Calculations with PBE, performed in VASP, are used to find the biaxial strain in the (001) plane at which Si2CN4 (Aea2) has an effective electron mass of 1.01 mₑ, allowing a deviation of 0.01 mₑ. Calculations are available only at the settings -2, -1, 0 and +1 %.

Starting at 0 %, the calculation produces 1.05 mₑ. A second point is needed, as the value is too high but one run cannot show which way to go. At -1 %, the result is 0.99 mₑ. No setting satisfies the tolerance in this case. The results for -1 % and 0 %, which are neighbours among the available settings, bracket the target of 1.01 mₑ without either coming close enough. The best of them is -1 %, with 0.99 mₑ. On a straight line between the two results, the target corresponds to about -0.7 %.